Finding the thickness of a film with (111) faces that gives Rb2TiCl6 (Fm-3m) a chosen band gap

At what thickness of a film with (111) faces does the band gap of Rb2TiCl6 (Fm-3m) reach 2.10 eV, within 0.01 eV? Calculations with LDA in CP2K 2026.2 answer this. All structures come from an earlier relaxation with PBEsol. The choice of settings is fixed. Calculations can be done at 5.7, 11.4, 17.1 and 22.8 Å, and at no other values.

The search begins at 17.1 Å, with a result of 2.06 eV.

This falls short of the target. A single point cannot show the way. At 11.4 Å, the second run gives 2.10 eV.

This is within the tolerance. The search ends.